Sought is the strain along [1-100] under uniaxial stress at which Si4SnC5 (P3m1) has a band gap of 0.28 eV, within 0.02 eV. Calculations with PBE in GPAW are used. Runs are restricted to -3, -2, -1 and 0 %, and no other settings can be used.

Starting at 0 %, the result is 0.77 eV. A result above the target was obtained at the very first setting, which lay at one end of the range. Only one direction was therefore left open, and -1 % was run next, giving 0.61 eV. The linear estimate based on the last two runs is -3.1 %. Taking the nearest available setting, -3 %, yields 0.29 eV. This result lies within the tolerance of the target value, so no further runs were made.